## Adjusting biaxial strain in the (0001) plane to reach a target in-plane stress for HgCdSe2 (P3m1)

This search looks for the biaxial strain in the (0001) plane at which the in-plane stress of HgCdSe2 (P3m1) equals 0.644 GPa within 0.080 GPa. Each run is an r2SCAN calculation in VASP 6.6.1. Runs are possible at -1, -0.5, +0.5 and +1 %, and at no settings outside this list.

I start at -0.5 %, which gives -0.413 GPa. At this point the result was too low. It is known that more stretching needs more tensile stress, so the next run used +1 % and gave 0.819 GPa.

Since the target falls between the values at -0.5 % and +1 %, I try +0.5 % next and get 0.412 GPa. The search ends without a match. The target of 0.644 GPa lies between the results for +0.5 % and +1 %, two neighbouring settings, but neither result is within the tolerance. The closest is +1 %, with 0.819 GPa. A straight line between the two results reaches the target at about +0.79 %.